For GaBAs2 (P-4m2), the biaxial strain in the (001) plane is varied until the density comes within 0.020 g/cm³ of 5.019 g/cm³. All runs use PBE in CP2K. The choice of setting is limited to -2.4, -1.2, 0, +1.2 and +2.4 %.

Starting at 0 % gives a value of 5.137 g/cm³. So far the result is too high. Since stretching a crystal usually lowers its density, the search moves to +2.4 %. The value there is 4.975 g/cm³. A linear estimate from the last two runs puts the target near +1.7 %. The run is made at +1.2 %, the closest available setting. The result is 5.055 g/cm³. +1.2 % and +2.4 % are neighbouring settings. The target of 5.019 g/cm³ lies between their results. Neither result is within the tolerance. The closer one is +1.2 %, with 5.055 g/cm³. A straight line between the two results reaches 5.019 g/cm³ at about +1.7 %.